We ask at which biaxial strain in the (001) plane the volume per atom of TaNbAl6 (C2/m) reaches 16.25 Å³, within 0.05 Å³, and answer with PBE calculations in GPAW. Runs are available at -2, -1, 0, +1 and +2 % and at no other setting.

The first run, at 0 %, gives 15.99 Å³. The value so far is too low. Since stretching a crystal usually gives it more volume, the search moves to +1 %, which gives 16.23 Å³. That meets the target of 16.25 Å³ within the tolerance, and the search stops after two runs.